**Screening of crystals that contain aluminium for a target minimum direct gap**

Among 10 crystals that contain aluminium, a crystal with a minimum direct gap of 2.1 eV within 0.1 eV is sought. The candidates are calculated one after another with LDA in CP2K.

The following table lists the candidates together with their mean nearest-neighbour distance, taken from earlier calculations.

```
candidate,structure,mean nearest-neighbour distance (Å)
Al6PN5,P-6m2,1.88
Al2AsP,P3m1,2.38
Al2CO,P-6m2,1.97
Al4Sb3As,P-43m,2.54
AlB3N4,Amm2,1.59
YAl4BN6,P3m1,1.82
Al2In5As5P2,R3m,2.52
InAlSb2,R3m,2.68
AlAgSeS,I2_12_12_1,2.34
Sc2Al2InN5,R-3m,2.13
```

Earlier results indicate that, within crystals that contain aluminium, the minimum direct gap mostly falls as the mean nearest-neighbour distance rises: those with a larger mean nearest-neighbour distance have a smaller minimum direct gap. The search was directed on this basis.

For Al4Sb3As, the first crystal calculated, the minimum direct gap comes out as 1.1 eV. This result is too low, so a crystal with a smaller mean nearest-neighbour distance is taken next: Sc2Al2InN5, with a mean nearest-neighbour distance of 2.13 Å. It gives 1.6 eV. A straight-line estimate through the latest two results gives a mean nearest-neighbour distance of about 1.72 Å. Of the candidates not yet calculated, YAl4BN6 lies nearest, at 1.82 Å, and yields 2.0 eV. The target of 2.1 eV is reached within the tolerance, and the search was completed after three runs with this crystal.